## Determination of the pressure at which Hf5Al2C3 (R-3m) attains a prescribed lattice parameter a

The pressure at which the lattice parameter a of Hf5Al2C3 (R-3m) attains 3.21 Å, to within 0.01 Å, is to be determined. For this purpose, calculations are carried out with PBE using VASP 6.6.1. The settings open to calculation are restricted to 0, 4, 8 and 12 GPa.

A value of 3.26 Å results from the first run, at 4 GPa. The value obtained so far is too high. Since pressure usually shortens the lattice parameters, the next run is made at 8 GPa, which gives 3.23 Å. A straight line through the last two runs reaches the target at about 10.7 GPa. The nearest available setting is 12 GPa, which gives 3.21 Å. This is within the tolerance, and the search ends.